At which biaxial strain in the (010) plane does Na2SiO3 (Cmc2_1) reach a volume per atom of 12.56 Å³, within 0.04 Å³? We answer that by running PBEsol calculations in VASP. The runs are limited to -2.4, -1.2, 0, +1.2 and +2.4 %, with nothing in between.

At 0 %, the result is 12.91 Å³. The value so far is too high, and we know that stretching a crystal usually gives it more volume. That points us to -1.2 %, which gives 12.73 Å³.

A linear estimate based on the last two runs says about -2.3 %. The nearest setting we have is -2.4 %, giving 12.55 Å³. That lands inside the tolerance around the target of 12.56 Å³, so we stop.